The question was at which strain along the line at right angles to a shortest lattice vector under uniaxial stress the band gap of MoTeSe (single layer) reached 1.15 eV, within 0.01 eV. We answered it with PBE calculations in GPAW. The answer had to come from runs at -1.2, 0, +1.2 and +2.4 %. Those were the only settings allowed.

The search began at +2.4 %, which gave 1.07 eV. The first run sat at the edge of the available settings, and its value came out too low. That left one side to search. 0 % came next and gave 1.15 eV. This lay within the tolerance of the target, so we stopped.